### Finding the shear strain between [1-100] and [0001] that gives SiC (P6_3mc) a chosen mean nearest-neighbour distance

We want to know the shear strain between [1-100] and [0001] at which SiC (P6_3mc) has a mean nearest-neighbour distance of 1.8816 Å, to within 0.0005 Å. The runs below were done with PBEsol in VASP. Results can be looked up for the settings 0, +1.2, +2.4 and +3.6 %, but not for any intermediate setting.

A first calculation at +2.4 % yields 1.8800 Å.

That is too low, and one run alone does not show which way to go, so a second run is made at +3.6 %. It gives 1.8773 Å.

A linear estimate from the last two runs puts the target near +1.7 %. We use the closest available setting, +1.2 %, and get 1.8827 Å.

No setting reaches the target. The neighbouring settings +1.2 % and +2.4 % give results on either side of 1.8816 Å, but neither is within the tolerance. The closer one is +1.2 %, with 1.8827 Å. A straight line between the two results reaches 1.8816 Å at about +1.7 %.